## Which of the crystals that contain tantalum has the wanted density

We search 10 crystals that contain tantalum for a density of 8.98 g/cm³, allowing 0.20 g/cm³. The candidates are calculated one after another with r2SCAN, using the unnamed plane-wave code. We already know the mean atomic mass of each candidate. The values are these:

<table>
<tr><th>candidate</th><th>mean atomic mass (u)</th></tr>
<tr><td>Ta2NbC3 (P-3m1)</td><td>81.81</td></tr>
<tr><td>Hf6Ta (I4/mmm)</td><td>178.84</td></tr>
<tr><td>TaMo (P4/mmm)</td><td>138.45</td></tr>
<tr><td>LuTaO4 (Cmc2_1)</td><td>69.99</td></tr>
<tr><td>Ta3NbN2 (P3m1)</td><td>110.63</td></tr>
<tr><td>HfTaV4N6 (P3m1)</td><td>53.94</td></tr>
<tr><td>TaAl2N3O (Immm)</td><td>41.85</td></tr>
<tr><td>HfTaC2 (P4/mmm)</td><td>95.87</td></tr>
<tr><td>Ta5V (Cmmm)</td><td>159.28</td></tr>
<tr><td>LiTa2AgO6 (R32)</td><td>57.27</td></tr>
</table>

In crystals that contain tantalum, as earlier results show, the density is mostly higher where the mean atomic mass is higher. This points to which candidate to take.

The first candidate is Ta3NbN2, with a density of 13.68 g/cm³. This is too high, so the next candidate should have a lower mean atomic mass: TaAl2N3O, with 41.85 u. It gives 5.78 g/cm³. A linear estimate based on the last two results points to a mean atomic mass of about 69.71 u. We take LuTaO4, whose mean atomic mass of 69.99 u is closest among those left, and get 8.94 g/cm³. The search is therefore complete after three runs, and this crystal is the answer.